A target minimum direct gap among crystals of space group I4/m

Task: find, among 11 crystals of space group I4/m, a crystal whose minimum direct gap is 5.049 eV (tolerance 0.200 eV). Method: GLLB-SC, program: GPAW, one candidate per run. Before these calculations, the structures were relaxed with PBEsol.

Known in advance for every candidate: the mean atomic mass.

| candidate | mean atomic mass (u) |
|---|---|
| SnPbO3 | 74.8 |
| Ba2CaWO6 | 59.5 |
| Sr2TaInO6 | 56.7 |
| Ba2CaWS6 | 69.1 |
| HfTiPb2O6 | 73.7 |
| Sr2HfSnO6 | 56.8 |
| Sr2TiSnO6 | 43.8 |
| In2Te5 | 123.9 |
| Zr4HfO10 | 46.9 |
| Sr2TaAlO6 | 47.9 |
| Sr2ZrSnO6 | 48.1 |

In earlier results for crystals of space group I4/m, the mean atomic mass and the minimum direct gap mostly move in opposite directions: a higher mean atomic mass, a smaller minimum direct gap. This trend guides the search among the candidates.

Sr2TaAlO6 is calculated first and gives 6.237 eV.

Since the value exceeds the target, we move to a higher mean atomic mass and take Ba2CaWO6, whose mean atomic mass is 59.5 u. The result is 5.285 eV.

The last result is too high, so the next candidate has a higher mean atomic mass: Ba2CaWS6, with 69.1 u. It gives 1.118 eV.

After three runs, the search stops here. The rule and the results so far place the mean atomic mass of the wanted crystal between 59.5 u and 69.1 u. No untried candidate has a mean atomic mass in that range. The closest value came from Ba2CaWO6, with 5.285 eV.